# Locating the share of Ir replaced by Ru at which Ir (fcc) reaches a target density

Calculations with PBEsol in VASP determine at which share of Ir replaced by Ru the density of Ir (fcc) comes to 12.7 g/cm³ within 0.5 g/cm³. The available settings are limited to 0, 25, 50, 75 and 100 %.

Our starting point is 75 %, with a result of 15.2 g/cm³. This is too high, and a single run does not show which way to go, so we add a run at 100 %. It gives 12.5 g/cm³. This value is within the tolerance, which ends the search. Interpolation between the runs gives about 98.1 % as the setting for exactly 12.7 g/cm³.